## Screening crystals that contain tin for a given density

Which of 10 crystals that contain tin has a density of 6.8 g/cm³, within 0.2 g/cm³? We answer this by calculating the density of one candidate after another with PET-OMat-S in UPET. The table below gives the known mean atomic mass for every candidate.

```
candidate	structure	mean atomic mass (u)
Sn2Pb2TeSe3	I4/mmm	127
Si2Sn3	Cm	82
AgPdPt4Sn2	R3m	154
SiGe4Sn4C	Imm2	81
Sn2Pb3S7	I4/mmm	90
Si5SnN8	R-3m	27
Mn6AlSn	P-6m2	59
CuAuSnBi	P3m1	147
Ge15Sn	P3m1	76
CsRbSn2Cl6	P4/mmm	67
```

The choice of candidates follows a trend from earlier results for crystals that contain tin: a higher mean atomic mass mostly comes with a higher density.

The calculation begins with SiGe4Sn4C and yields 5.4 g/cm³. Since the result falls short of the target, the next candidate has a higher mean atomic mass. This is Sn2Pb3S7 (90 u), which gives 5.9 g/cm³. Being below the target, the result calls for a higher mean atomic mass. The next candidate, Sn2Pb2TeSe3 at 127 u, gives 6.9 g/cm³. This matches the target of 6.8 g/cm³, so the search ends with this crystal.